Change in volume per atom search among point defects in crystals that contain selenium

Candidates: 13 point defects in crystals that contain selenium. Target change in volume per atom -0.9 % ± 0.1 %. One calculation per candidate, PBE+D3(BJ), GPAW.

Distance to the site's neighbours for each candidate, from earlier calculations:

\begin{tabular}{lrrr}
\hline
candidate & crystal structure & defect & mean distance to neighbours (Å) \\
\hline
Ga2SeS & P3m1 & As-doped, cell of 48 atoms & 2.42 \\
Al2SeS & P-6m2 & P-doped, −2.25\% biaxial strain in the (0001) plane, cell of 32 atoms & 2.32 \\
GaInTeSe & P-6m2 & 12.5\% Si & 2.57 \\
HfSnSe2S2 & P3m1 & 25\% Sb & 3.03 \\
ZrHfSnSe6 & P3m1 & Te-doped, cell of 36 atoms & 2.87 \\
Mo4Te4Se3S & P3m1 & Bi-doped, cell of 36 atoms & 2.88 \\
Mo4Se5S3 & Pm & 20\% As & 2.54 \\
W3MoTe4Se4 & Pmm2 & 25\% Bi & 2.92 \\
TiVSe2S2 & P3m1 & 25\% Cl & 2.50 \\
TaMoSe2S2 & P3m1 & 12.5\% Cl, −1.5\% biaxial strain in the (0001) plane & 2.47 \\
Zr2SeS3 & P3m1 & 16.7\% As & 2.75 \\
WSeS & P-6m2 & V-doped, cell of 24 atoms & 2.37 \\
HfSnSeS3 & P3m1 & Cl-doped, cell of 24 atoms & 2.66 \\
\hline
\end{tabular}

Earlier results for point defects in crystals that contain selenium show that a larger distance to the site's neighbours mostly goes with a larger change in volume per atom. This guides the choice of candidates here.

First candidate: Bi-doped Mo4Te4Se3S. Change in volume per atom: -0.2 %.

Above target, so smaller distance to the site's neighbours next: Zr2SeS3 with 16.7% As, distance to the site's neighbours 2.75 Å, gives -0.4 %.

A line through the last two points gives distance to the site's neighbours near 2.43 Å. As-doped Ga2SeS, at 2.42 Å, is nearest. Result 0.2 %.

As-doped Ga2SeS moved the result away from the target, against the rule of thumb. Distance to the site's neighbours does not decide alone. Search continues. To bring the value down, a candidate with a smaller distance to the site's neighbours was needed. The choice was P-doped Al2SeS, at 2.32 Å, and its result was -1.3 %.

Estimate by straight line: distance to the site's neighbours ≈ 2.35 Å. Next V-doped WSeS (2.37 Å): -0.9 %.

Accepted as the crystal looked for. Total: five runs.